## Dependence of the lattice parameter a of RuMoN2 (R-3m) on pressure

The aim is to find the pressure at which the lattice parameter a of RuMoN2 (R-3m) reaches 3.145 Å, within 0.001 Å. This is determined by calculations with LDA in SIESTA 5.4.2. Only the settings 0, 2, 4, 6 and 8 GPa can be used for the runs.

The first setting tested was 0 GPa, giving 3.163 Å. As the result is too high and pressure usually shortens the lattice parameters, the search was moved accordingly. With 4 GPa, 3.154 Å was obtained.

From a straight line through the last two points, the target is expected at approximately 8.0 GPa, so the nearest available setting, 8 GPa, was used next, giving 3.145 Å. The required value of 3.145 Å is reproduced within the tolerance. No further settings were tried.